The surface energy of films that contain tin and the search for a target value

The aim is to find which of 13 films that contain tin has a surface energy of 0.292 J/m², within 0.040 J/m². The surface energy is calculated for one candidate at a time, with SevenNet-l3i5 in SevenNet 0.13.0. For each candidate, the mean nearest-neighbour distance is available from earlier calculations. The table that follows gives these values.

```json
[
  {"candidate": "SnTe(001)", "crystal structure": "rock salt", "film": "16.0 Å", "mean nearest-neighbour distance (Å)": 3.09},
  {"candidate": "ZnSnO3(001)", "crystal structure": "C2/m", "film": "22.6 Å", "mean nearest-neighbour distance (Å)": 2.00},
  {"candidate": "CoSn(10-10)", "crystal structure": "P6/mmm", "film": "15.1 Å", "mean nearest-neighbour distance (Å)": 2.58},
  {"candidate": "InSn(010)", "crystal structure": "C2/m", "film": "9.9 Å", "mean nearest-neighbour distance (Å)": 3.16},
  {"candidate": "ZnCdNiSn(11-20)", "crystal structure": "P3m1", "film": "8.4 Å", "mean nearest-neighbour distance (Å)": 2.52},
  {"candidate": "Mg2SnO4(010)", "crystal structure": "Pbam", "film": "4.9 Å", "mean nearest-neighbour distance (Å)": 1.93},
  {"candidate": "Sr2TiSnO6(100)", "crystal structure": "P4/mbm", "film": "11.3 Å", "mean nearest-neighbour distance (Å)": 2.05},
  {"candidate": "GeSn2C(11-20)", "crystal structure": "P3m1", "film": "7.9 Å", "mean nearest-neighbour distance (Å)": 2.32},
  {"candidate": "SnO2(001)", "crystal structure": "P4_2/mnm", "film": "4.8 Å", "mean nearest-neighbour distance (Å)": 2.00},
  {"candidate": "Cd2SnO4(010)", "crystal structure": "Pbam", "film": "10.0 Å", "mean nearest-neighbour distance (Å)": 2.13},
  {"candidate": "MgSnPb4S6(110)", "crystal structure": "P2/m", "film": "7.2 Å", "mean nearest-neighbour distance (Å)": 2.62},
  {"candidate": "NiSn(110)", "crystal structure": "Pnma", "film": "9.6 Å", "mean nearest-neighbour distance (Å)": 2.57},
  {"candidate": "TiFe2Sn(110)", "crystal structure": "Heusler", "film": "10.5 Å", "mean nearest-neighbour distance (Å)": 2.51}
]
```

Earlier results for films that contain tin point to a relation between mean nearest-neighbour distance and surface energy. A larger mean nearest-neighbour distance mostly comes with a lower surface energy. The search is guided by this relation. The first candidate, TiFe2Sn(110), gives 1.226 J/m². Since the result lies above the target, a crystal with a larger mean nearest-neighbour distance is taken next: InSn(010), at 3.16 Å, which gives 0.233 J/m². A straight line through the last two results puts the target at a mean nearest-neighbour distance of about 3.12 Å. Of the crystals left, SnTe(001) comes nearest (3.09 Å) and gives 0.171 J/m². Contrary to expectation, SnTe(001) lies further from the target. This shows that the mean nearest-neighbour distance alone does not decide the outcome. A result that is too low calls for a smaller mean nearest-neighbour distance. The candidate MgSnPb4S6(110) has 2.62 Å. It yields 0.289 J/m². The result meets the target of 0.292 J/m² within the tolerance. This crystal is the one sought, and the search ends after four runs.